One at a time, 8 point defects in crystals that contain sulfur are calculated with PW91 in SIESTA until one gives a maximum gap near the Fermi level of 1.62 eV within 0.06 eV. Previously calculated values of the distance to the site's neighbours for all candidates are collected in the table that follows.

| candidate | crystal structure | defect | mean distance to neighbours (Å) |
|---|---|---|---|
| Zn2HgS3 | P6_3mc | In-doped, cell of 36 atoms | 2.587 |
| Zn8SeS7 | Pm | 12.5% Al | 2.344 |
| Zn2SeS | Pmn2_1 | 12.5% As | 2.432 |
| CdPb3S4 | Pmmm | 16.7% Sb | 2.839 |
| Cd2SeS | P3m1 | 16.7% Ag | 2.638 |
| ZnS | Imm2 | 25% P, +0.75% biaxial strain in the (110) plane | 2.327 |
| MgZn2Cd3S6 | P3m1 | Li-doped, cell of 36 atoms | 2.404 |
| CdZnS2 | P3m1 | Al-doped, cell of 36 atoms | 2.380 |

Among point defects in crystals that contain sulfur, a larger distance to the site's neighbours has mostly gone with a smaller maximum gap near the Fermi level in earlier results. The choice of candidates follows this trend.

The calculation for Zn2SeS with 12.5% As comes first and returns 1.29 eV.

Next is ZnS with 25% P, whose distance to the site's neighbours of 2.327 Å is smaller. Its result is 2.19 eV.

Following a straight line through the last two results points to a distance to the site's neighbours of roughly 2.393 Å. The nearest candidate, Li-doped MgZn2Cd3S6 with 2.404 Å, gives 1.60 eV.

This crystal is the one sought, and the search ends after three runs.